For Zr4CN3 (R-3m), the biaxial strain in the (10-10) plane is to be found at which the volume per atom comes to 12.29 Å³ ± 0.02 Å³. Each setting is calculated with PBEsol in Quantum ESPRESSO. The possible settings for a run are limited to -0.75, 0, +0.75 and +1.5 %, so the answer has to be found among these values.

At 0 %, the starting point, the calculation gives 12.03 Å³.

Because stretching a crystal usually gives it more volume, a result that is too low tells us which side to search next. The protocol takes +0.75 % and obtains 12.15 Å³.

A linear estimate from the last two points puts the target near +1.62 %, so the run is made at +1.5 %, the closest setting available, and gives 12.28 Å³.

The result lies close enough to the target of 12.29 Å³, and the search stops after three runs.